# Selection of a crystal from crystals that contain germanium by its minimum direct gap

Which of 16 crystals that contain germanium reaches a minimum direct gap of 2.97 eV? A deviation of up to 0.20 eV is accepted. The candidates are calculated one after the other, using DD-r2SCANH in VASP. The geometries come from a prior relaxation with r2SCAN. For each candidate, the mean atomic mass is already known. It is given below.

| candidate | structure | mean atomic mass (u) |
|---|---|---|
| GeSe2 | C222_1 | 76.9 |
| HfSi3Ge2N8 | Cc | 37.1 |
| Si3Ge2SnN8 | Cc | 32.9 |
| Si2GeSnO8 | Pm | 31.3 |
| ZrSi2GeO8 | Pm | 29.0 |
| ZrSi3Ge2N8 | Cc | 30.9 |
| ZrPtGe | half-Heusler | 119.6 |
| Hf3GeO8 | Cmmm | 61.3 |
| GeN2 | Pa-3 | 33.5 |
| Sr6GeO8 | Fm-3m | 48.4 |
| GeS2 | I-42d | 45.6 |
| TiSi2GeO8 | Pm | 25.4 |
| ZrGeO4 | I4_1/a | 38.0 |
| HfSi2GeO8 | Pm | 36.3 |
| GeO2 | Pbca | 34.9 |
| Si3GeO8 | Cmmm | 23.7 |

The choice of candidates relies on earlier results for crystals that contain germanium. There, the minimum direct gap mostly falls as the mean atomic mass rises. Those with a higher mean atomic mass mostly have a smaller minimum direct gap. The first calculation is for HfSi3Ge2N8. The result is 5.29 eV. Too high. The next pick is GeSe2, whose mean atomic mass is higher, at 76.9 u. It gives 2.39 eV. The last two results define a straight line. It reaches the target near a mean atomic mass of 68.9 u. Hf3GeO8 is the nearest candidate left, at 61.3 u. It gives 3.39 eV. Outcome: no crystal found. Range expected for the mean atomic mass: 61.3 u to 76.9 u. This range follows from the results so far and the search rule. No untried candidate lies within it. Closest result: 3.39 eV, obtained for Hf3GeO8. Runs made in total: three runs.